For a set of 14 crystals of space group P2/m that contain nitrogen, a candidate with a density of 5.590 g/cm³, within 0.200 g/cm³, was sought. The calculations were performed with VASP and r2SCAN, one candidate at a time.

The candidates are listed below together with their known mean atomic mass.

```
candidate   mean atomic mass (u)
HfMo3N4                       65
YSc2AlN4                      33
YSc4GaN6                      35
TiMo3N4                       49
Y6ScBN8                       44
CaZn2N2                       40
YSc4InN6                      39
Sc2AlGa3N6                    34
TaMo3N4                       66
Hf3CN2                        96
YScIn2N4                      52
YSc4BN6                       30
Zr2TiMoN4                     48
YSc4AlN6                      32
```

Among crystals of space group P2/m that contain nitrogen, a higher mean atomic mass has been found in earlier results to go mostly with a higher density, and the selection was guided accordingly. The first candidate was YScIn2N4, for which a density of 6.770 g/cm³ was obtained. Since the value exceeded the target, Y6ScBN8, with a lower mean atomic mass of 44 u, was calculated next, yielding 5.442 g/cm³. Agreement within the tolerance was thereby obtained, and the search among the crystals was ended after two runs.